For ZrTiO4 (Pmn2_1), the task is to tune the biaxial strain in the (001) plane until the effective electron mass is 0.941 mₑ, within 0.005 mₑ. Each setting is calculated with PBEsol in GPAW. The calculations can be done at -2, -1, 0, +1 and +2 % and at no other settings.

A first run at −2 % yields 3.109 mₑ. The first run already used the setting at the end of the range, and its value came out too high. Only settings on one side remain, so the next run used 0 %, which gave 0.929 mₑ. Between −2 % and 0 % the value passes the target, so we tried −1 % next. The result is 0.941 mₑ. This lies close enough to the target value of 0.941 mₑ, so no further runs are needed.